The question here is which of 10 crystals of space group Cm has a formation energy of -0.88 eV/atom, within 0.02 eV/atom. The formation energy is calculated with PBEsol in Quantum ESPRESSO 7.5, one candidate at a time. Here is the volume per atom of each candidate, as known from earlier calculations:

| candidate | volume per atom (Å³) |
|---|---|
| Si5Ge3Sn4 | 26.590 |
| Cd4HgS5 | 24.946 |
| GaAlP2 | 20.276 |
| Zn5CdTe2S4 | 22.647 |
| AlGaB2N4 | 8.273 |
| Zn3HgSe2S2 | 22.128 |
| Mg6SbAs3 | 22.231 |
| Al2InB3N6 | 8.730 |
| Hf7TiC5 | 14.582 |
| ZnHg3Se2S2 | 25.435 |

For crystals of space group Cm, earlier results suggest that the volume per atom and the formation energy mostly rise together: a larger volume per atom tends to mean a higher formation energy. I chose the candidates with this in mind.

I started with Hf7TiC5, which gave -0.82 eV/atom. The result lies above the target. The next candidate was Al2InB3N6, with a smaller volume per atom of 8.730 Å³, and it gave -0.76 eV/atom. Against the rule of thumb, Al2InB3N6 took the result further from the target. So the volume per atom is only part of the picture, and the search continues. Since the result is above the target, I moved to a smaller volume per atom and took AlGaB2N4 (8.273 Å³), which gave -0.87 eV/atom. That matches the target of -0.88 eV/atom within the tolerance, so this is the crystal I was looking for. It took three runs to find it.